Here is our question. At which strain along [0001] under uniaxial stress does the density of TaNbGaCo3 (P-6m2) reach 10.918 g/cm³, within 0.007 g/cm³? We answer it with PBE calculations in VASP 6.6.1. Only the following settings can be chosen for a run: -2.4, -1.6, -0.8 and 0 %.

We begin at −2.4 %. The first run gives 10.970 g/cm³.
The current value is too high. Here the physics helps, since stretching a crystal usually lowers its density. The next setting is therefore −0.8 %. It gives 10.906 g/cm³.
The target lies between the results at −2.4 % and −0.8 %. So we try −1.6 %, which lies between them. It gives 10.939 g/cm³.
No setting hits the target this time. The neighbours −1.6 % and −0.8 % give results on either side of 10.918 g/cm³. Neither is within the tolerance. The nearer one is −0.8 %, at 10.906 g/cm³. If we join the two results with a straight line, it reaches the target at about −1.09 %.